Finding the thickness of a film with (001) faces at which HfO2 (P2_1/c) reaches a chosen electron affinity

At what thickness of a film with (001) faces does the electron affinity of HfO2 (P2_1/c) come to 2.72 eV, within 0.02 eV? Calculations with PW91 in SIESTA 5.4.2 will settle this. Before these calculations, the structures had been relaxed with a different method, r2SCAN. The calculations are limited to a fixed set of settings, namely 5.2, 7.9, 10.5 and 13.1 Å, and no values in between are available.

A first run at 7.9 Å yields 2.85 eV. The result lies above the target, and one run alone does not tell us the direction. At 13.1 Å we get 3.17 eV. The last step went the wrong way, so we try 5.2 Å, on the other side. This gives 2.72 eV. That lies within the tolerance of the target, so the search ends here.